We want the biaxial strain in the (001) plane at which FeCo (CsCl type) has a volume per atom of 11.37 Å³, within 0.02 Å³. To find it, runs are made with PBE in VASP. A run may be requested at -2, -1, 0, +1 and +2 %, but not at any other setting.

A first calculation at 0 % yields 11.47 Å³. The value so far is too high. Since stretching a crystal usually gives it more volume, the next setting to try is -2 %, which gives 11.29 Å³. From the last two runs, a linear estimate places the target near -1.1 %. The run at -1 %, the nearest available, yields 11.37 Å³. Since this is close enough to 11.37 Å³, the search ends at this point.

Taken together, the runs form the table below, arranged in the order in which they were made.

```
strain (%)  volume per atom (Å³)
0                          11.47
-2                         11.29
-1                         11.37
```